We have 11 crystals of space group Cm. We look for one with a band gap of 1.1 eV, within 0.1 eV. Each candidate is calculated separately with r2SCAN+D3(BJ), using GPAW 26.7.0.

Each candidate's mean nearest-neighbour distance is known from earlier calculations and is shown in the table.

```
candidate,mean nearest-neighbour distance (Å)
ReMoSe4,2.500
Be2Br3Cl,2.111
Mo2SeS3,2.418
Ga4Se3S,2.410
NbWTe2S2,2.522
GaIn3S4,2.448
Al2SeS,2.359
Hf2TeSeS2,2.615
W2Se3S,2.464
Ga3InSe4,2.475
TaMoSe4,2.548
```

To choose, we look at earlier results for crystals of space group Cm. There, a smaller band gap mostly goes with a larger mean nearest-neighbour distance.

The search begins with GaIn3S4, which gives 1.3 eV. The value is above the target. The next candidate should have a larger mean nearest-neighbour distance. We take W2Se3S, whose mean nearest-neighbour distance is 2.464 Å. The result is 1.1 eV. So this is the crystal we wanted. The search took two runs.